## Searching among sheets that contain selenium for a target electron affinity

We screen 9 sheets that contain selenium for an electron affinity of 4.358 eV, allowing 0.050 eV, with sequential optB88-vdW calculations in SIESTA. The crystal structures come from a prior relaxation with r2SCAN+D3(BJ).

For each candidate, the band gap is known from earlier calculations, as the following table shows.

| candidate | form | band gap (eV) |
|---|---|---|
| Mo2SeS3 | 2 layers | 1.0 |
| BiSbTe2Se | single layer | 0.8 |
| Nb2SeS3Br4 | 3 layers | 1.3 |
| WMoSe3S | 2 layers | 1.3 |
| HfSeS | 3 layers | 0.8 |
| ZrHf3Se8 | 2 layers | 0.6 |
| AlSe | single layer | 1.8 |
| MoSe2 | single layer | 1.5 |
| Bi2Se3 | 2 layers | 1.0 |

The choice of candidates follows a trend seen in earlier results for sheets that contain selenium. In these, a larger band gap usually comes with a smaller electron affinity. The search begins with ZrHf3Se8, which yields 5.282 eV. Since the result is too high, the next candidate has a larger band gap. Nb2SeS3Br4 (1.3 eV) gives 4.388 eV. With this result inside the tolerance, the search identifies this crystal and concludes after two runs.